Among 12 crystals of four elements, one is to be found whose Young's modulus equals 124 GPa within a tolerance of 5 GPa. The candidates are calculated one after another, with revPBE+D3(BJ) in CP2K.

Earlier calculations give the formation energy of the candidates, which is tabulated below.

\begin{tabular}{lrr}
\hline
candidate & structure & formation energy (eV/atom) \\
\hline
SrHgPBr & Pmm2 & -0.90 \\
Mg2GeSnO6 & R3 & -2.00 \\
Cs2Li2BrCl3 & P-4m2 & -2.05 \\
Zn2Hg2SeS3 & P3m1 & -0.49 \\
Si3Ge2SnC2 & P3m1 & 0.43 \\
CsLiBrCl & P4/nmm & -2.01 \\
Cd2HgTe2Se & I-4m2 & -0.35 \\
Zn2Cd3SeS4 & R3m & -0.72 \\
Cd3Hg2SeS4 & R3m & -0.50 \\
Cd2HgSe2S & I-4m2 & -0.46 \\
Cs2Li2Br3Cl & P4mm & -1.97 \\
Si3Ge2PbC2 & P3m1 & 0.57 \\
\hline
\end{tabular}

For crystals of four elements, earlier results indicate that the Young's modulus is mostly higher where the formation energy is higher. This trend is used in choosing the next candidate. Cd3Hg2SeS4 is calculated first. The result is 35 GPa. This is too low, so a crystal with a higher formation energy is taken next: Si3Ge2PbC2, whose formation energy is 0.57 eV/atom. It gives 124 GPa. The crystal sought has thus been found, after two runs.